### Biaxial strain in the (001) plane as a control of the volume per atom in CsBrF (I4/mmm)

At which biaxial strain in the (001) plane does the volume per atom of CsBrF (I4/mmm) come to 30.250 Å³, within 0.070 Å³? We answer this with PBEsol calculations in VASP. Calculations are available only at -1.5, -0.75, 0, +0.75 and +1.5 %.

Starting at -1.5 %, we obtain 29.212 Å³. It is known that stretching a crystal usually gives it more volume. As the result was too low, the search moved to -0.75 % and obtained 29.558 Å³. Drawing a straight line through the last two results gives about +0.75 % for the target. At +0.75 %, the nearest setting available, the result is 30.253 Å³. The result meets the target of 30.250 Å³ within the tolerance, ending the search after three runs.

The runs described above are listed below in the order in which they were made.

\begin{tabular}{lr}
\hline
strain (\%) & volume per atom (Å³) \\
\hline
-1.5 & 29.212 \\
-0.75 & 29.558 \\
0.75 & 30.253 \\
\hline
\end{tabular}